For MnFeNi6 (P4/mmm), we look for the biaxial strain in the (001) plane giving a density of 8.581 g/cm³, accepting results within 0.010 g/cm³. The calculations use PBE in VASP. The permitted settings are fixed at -0.8, 0, +0.8 and +1.6 %, and no other values can be requested.

A first calculation at 0 % returns 8.540 g/cm³. At this point the result is too low. It is known that stretching a crystal usually lowers its density, so the search moves to -0.8 %, obtaining 8.604 g/cm³. Between -0.8 % and 0 %, which are neighbours among the available settings, the result passes through 8.581 g/cm³ without either run landing within the tolerance. The closest result is 8.604 g/cm³, from -0.8 %. Interpolating linearly gives an estimate of about -0.51 %.